## Search among crystals that contain nitrogen for a target band gap

From 16 crystals that contain nitrogen, a crystal with a band gap of 4.29 eV, within 0.10 eV, is to be found. Candidates are calculated singly with LDA in Quantum ESPRESSO 7.5. Prior to these calculations, the structures had been relaxed with PBEsol. For each candidate, the known mean atomic mass is given in the following table.

```
candidate	mean atomic mass (u)
Hf5GeN8 (F-43m)	76.94
TaVN (P4/nmm)	81.97
Al3InN4 (Cm)	31.47
WN (P6_3mc)	98.92
Hf3InN4 (Pm-3m)	88.29
GePbN2O (Cm)	64.77
BaLi4N2 (I4_1/amd)	27.59
Hf2NbCN2 (I4mm)	81.65
Al2GaN3 (P-3m1)	27.62
Ba2IN (R-3m)	103.89
Al4InBN6 (P3m1)	26.47
Al2Ga3N5 (Cm)	33.32
HfSiCN (R3m)	58.15
TaMoN2 (P-6m2)	76.23
Nb4N3 (I4/mmm)	59.09
NaSi2N3 (Cmc2_1)	20.20
```

In choosing among the candidates, use is made of the observation that, for crystals that contain nitrogen, a higher mean atomic mass mostly goes with a smaller band gap.

1. First, Hf2NbCN2 is calculated. Its band gap is 0.00 eV.
2. This is too low, so a crystal with a lower mean atomic mass is taken next: Al4InBN6, with 26.47 u. It gives 1.23 eV.
3. Too low. A lower mean atomic mass is chosen next, that of NaSi2N3 (20.20 u), which yields 4.23 eV.

This matches 4.29 eV within the tolerance, so the search is concluded with this crystal.